This search looks among 11 crystals that contain bromine for a bulk modulus of 37 GPa, within 1 GPa, calculating one candidate at a time with PET-OMAD-S in UPET. Each candidate's formation energy, known from earlier calculations, is given in the following table.

```
candidate                   formation energy (eV/atom)
Sn2SbBr (P-6m2)                                 -0.273
Cs2Ag2Br3Cl3 (Fmm2)                             -1.097
Zn4Cd2Hg2P4BrCl3 (Fmm2)                         -0.408
CsCdIBr2 (P4/mmm)                               -1.254
Cs2CuSbBr6 (P4/mmm)                             -1.112
Rb2TiBr2Cl4 (Imm2)                              -1.788
SrLi4Se2Br2 (P4/mmm)                            -1.483
Na4TlBrCl4 (R-3m)                               -1.615
Ba5Br8Cl2 (P4/n)                                -2.410
Cs2SeBr6 (Fm-3m)                                -1.122
RbHgBr3 (cubic perovskite)                      -1.076
```

Earlier results for crystals that contain bromine show that those with a higher formation energy mostly have a higher bulk modulus, and this guides the choice. Starting with SrLi4Se2Br2, the bulk modulus comes out as 25 GPa. Too low. Next comes Zn4Cd2Hg2P4BrCl3, whose formation energy is higher at -0.408 eV/atom, and it gives 37 GPa. Here the result falls within the tolerance, identifying this crystal as the one looked for.